### Dependence of the mean nearest-neighbour distance of ZnSn2Pb3S6 (P4mm) on pressure

This section determines the pressure at which the mean nearest-neighbour distance of ZnSn2Pb3S6 (P4mm) reaches 2.6706 Å, within 0.0004 Å, using PBEsol calculations in SIESTA. Runs can be carried out at 0, 0.5, 1 and 1.5 GPa, and at no other setting.

At 0 GPa, the initial run gives 2.6737 Å. Physical reasoning fixes the next step. The present value is too high, and pressure usually brings the atoms closer together, so the search continues with 1 GPa, giving 2.6678 Å. A linear estimate from the last two results places the target near 0.53 GPa. The closest setting available, 0.5 GPa, yields 2.6705 Å. This satisfies the tolerance, which concludes the search.